Screening crystals of 5 elements by band gap

We look for a band gap of 3.44 eV, within 0.10 eV, among 13 crystals of 5 elements. One crystal is calculated at a time. The method is r2SCAN+rVV10, and the program is the unnamed code. The mean atomic masses of all candidates are known in advance. They are shown below.

<table>
<tr><th>candidate</th><th>structure</th><th>mean atomic mass (u)</th></tr>
<tr><td>BaNb2Al2Pb3O12</td><td>I4mm</td><td>59.5</td></tr>
<tr><td>Zn3Hg3TeSe3S2</td><td>P31m</td><td>102.2</td></tr>
<tr><td>KNaLi6Pb2O8</td><td>P1</td><td>35.9</td></tr>
<tr><td>W2Mo2Te5Se2S</td><td>Cm</td><td>115.6</td></tr>
<tr><td>Zn4SiGeSn2O12</td><td>R3</td><td>39.6</td></tr>
<tr><td>Na3LiAgBr2Cl3</td><td>Imm2</td><td>45.0</td></tr>
<tr><td>Ti2WTe2Se2S2</td><td>P3m1</td><td>84.1</td></tr>
<tr><td>Sn3Pb3TeSe2S3</td><td>Cm</td><td>113.3</td></tr>
<tr><td>CsRbK2Nb4O12</td><td>I4/mmm</td><td>43.0</td></tr>
<tr><td>Sr2Ti2Bi2OF2</td><td>I4/mmm</td><td>82.5</td></tr>
<tr><td>ScZn2Al2InO8</td><td>C2/m</td><td>33.7</td></tr>
<tr><td>Nb2WMoSe6S2</td><td>Pmm2</td><td>83.6</td></tr>
<tr><td>KNaTaNbO6</td><td>R3</td><td>43.2</td></tr>
</table>

Among crystals of 5 elements, a higher mean atomic mass usually goes with a smaller band gap. The search uses this to pick the next candidate.

The search starts with KNaLi6Pb2O8. The result is 1.99 eV.

This is too low. So a crystal with a lower mean atomic mass is next: ScZn2Al2InO8, with 33.7 u. It gives 3.38 eV.

This matches the target of 3.44 eV within the tolerance. The search ends with this crystal.